Search over biaxial strain in the (001) plane for a chosen band gap of GeO2 (rutile)

Question: at which biaxial strain in the (001) plane does the band gap of GeO2 (rutile) reach 1.97 eV, within 0.02 eV? I answer it with PBEsol calculations in VASP 6.6.1. The settings available to me are -3.6, -2.4, -1.2 and 0 %, and no others.

The first setting I try is 0 %. Result: 1.56 eV. The first run already sat at an end of the available settings and gave a value that is too low. Only one direction is left to try. I took -1.2 %, which gives 1.68 eV.

The linear estimate from the last two runs is about -4.1 %. Nearest setting available: -3.6 %. Result: 1.98 eV. This is close enough to 1.97 eV, and the search ends.